A search among crystals that contain aluminium for a given shear modulus

We want to find, among 10 crystals that contain aluminium, one whose shear modulus is 31.9 GPa to within 2.0 GPa. Each candidate is calculated in turn with PET-OMat-S in UPET 0.3.1.

Earlier calculations already give the formation energy of each candidate, as listed in the table below.

<table>
<tr><th>candidate</th><th>structure</th><th>formation energy (eV/atom)</th></tr>
<tr><td>Al2GaBN4</td><td>Ama2</td><td>-0.995</td></tr>
<tr><td>Al2InSb2As</td><td>I-4m2</td><td>-0.195</td></tr>
<tr><td>Ti2AlW</td><td>P4/mmm</td><td>-0.285</td></tr>
<tr><td>Al3InSbAsP2</td><td>Pmm2</td><td>-0.359</td></tr>
<tr><td>Al3Ga3Co2Pt2</td><td>Pm</td><td>-0.568</td></tr>
<tr><td>Al3Ga3Sb4As2</td><td>Pm</td><td>-0.202</td></tr>
<tr><td>V3Al3N8</td><td>P-6</td><td>-0.911</td></tr>
<tr><td>Sc2Al2Sn</td><td>P4/mbm</td><td>-0.432</td></tr>
<tr><td>Al4Ni3Ag</td><td>Cmmm</td><td>-0.490</td></tr>
<tr><td>Al2Ga3As4P</td><td>Cm</td><td>-0.408</td></tr>
</table>

Since earlier results for crystals that contain aluminium show that those with a higher formation energy mostly have a lower shear modulus, we let the formation energy guide which candidate comes next.

For Al4Ni3Ag, the first candidate, the calculation yields 58.5 GPa.

Because the result is too high, we choose Ti2AlW next, whose formation energy of -0.285 eV/atom is higher. Its value is 70.5 GPa.

The result for Ti2AlW moved away from the target, against the rule of thumb, so the formation energy is clearly not all that counts. The search continues. Because the result is too high, we choose Al2InSb2As next, whose formation energy of -0.195 eV/atom is higher. Its value is 25.8 GPa.

Drawing a straight line through the two latest results suggests a formation energy of roughly -0.207 eV/atom. The closest remaining crystal is Al3Ga3Sb4As2, at -0.202 eV/atom, which yields 30.5 GPa.

That matches the target of 31.9 GPa closely enough, and this crystal is the one the search was after.